Which of 14 crystals that contain rubidium has a formation energy of −0.6023 eV/atom, within 0.1000 eV/atom? We calculated the formation energy with PBEsol in the unnamed code, one candidate at a time. The following table gives the volume per atom of the candidates, taken from earlier calculations.

| candidate | volume per atom (Å³) |
|---|---|
| RbAuTe2 (P6_3/mmc) | 32.27 |
| CsRb5O6 (Imm2) | 22.24 |
| RbKAlAgF6 (F-43m) | 14.94 |
| RbPb2AsBr2 (P-6m2) | 32.47 |
| RbK2Nb3O9 (P3m1) | 13.03 |
| Rb2AgPdF6 (I4/mmm) | 16.20 |
| RbKAl2F8 (Cmmm) | 13.48 |
| Rb2CuAuO2 (C2/m) | 25.15 |
| RbTlTe (Pnma) | 40.74 |
| RbScSeO (Pmm2) | 26.14 |
| CsRb3H4 (Pm-3m) | 27.41 |
| Rb3K3Bi2 (P-6m2) | 47.23 |
| RbAuI2Br (P-1) | 36.97 |
| RbScO2 (P6_3/mmc) | 16.19 |

Earlier results for crystals that contain rubidium show that those with a larger volume per atom mostly have a higher formation energy. This trend was used to guide the choice among the candidates.

We began with RbAuI2Br, for which the formation energy is −0.8886 eV/atom.

With the value below the target, the search moved to RbTlTe, a crystal with a larger volume per atom (40.74 Å³), which gives −0.6148 eV/atom.

This crystal thus satisfies the target of −0.6023 eV/atom within the tolerance and is the one sought.